Calculations with r2SCAN in the unnamed code are used to identify which of 12 crystals that contain tantalum reaches a density of states near the Fermi level of 0.46 states/eV per atom, within 0.03 states/eV per atom. The candidates are treated one at a time. Earlier calculations provide the volume per atom of each candidate, as listed below.

```
candidate  structure  volume per atom (Å³)
TaNb2Ge6        C222                  16.1
TaAu2         I4/mmm                  17.3
Ta2NbC3        P-3m1                  11.2
TaSi2         P6_422                  14.4
TaW             Cmmm                  16.8
Ta8W          I4/mmm                  17.8
ScTaN2      P6_3/mmc                  10.7
TiTaNb2         P4mm                  17.8
Mg2TaPt3      P4/mmm                  15.7
Ta5W4Mo       P4/mmm                  16.7
Ta2Si      CdI2 type                  17.5
TaWMo2         F-43m                  16.2
```

Among crystals that contain tantalum, previous calculations indicate that a larger volume per atom usually goes with a higher density of states near the Fermi level. This trend informs which candidate to examine next.

The first calculation, for Ta2NbC3, yields 0.31 states/eV per atom.

With the value below the target, TaSi2 is chosen for its larger volume per atom of 14.4 Å³. Its result is 0.33 states/eV per atom.

Since the value is too low, the next candidate should have a larger volume per atom. TaNb2Ge6, with 16.1 Å³, gives 0.37 states/eV per atom.

The result falls short of the target, and the search turns to a larger volume per atom. The choice is Ta5W4Mo, at 16.7 Å³, which yields 0.70 states/eV per atom.

A linear estimate from the last two results gives a volume per atom of about 16.3 Å³. TaWMo2 is nearest among those left. Its volume per atom is 16.2 Å³, and it gives 0.41 states/eV per atom.

No crystal emerged from this search. According to the results and the rule that steered it, the crystal in question ought to have a volume per atom of between 16.2 Å³ and 16.7 Å³, but none of the candidates still untried lies there. The nearest value, 0.41 states/eV per atom, belonged to TaWMo2.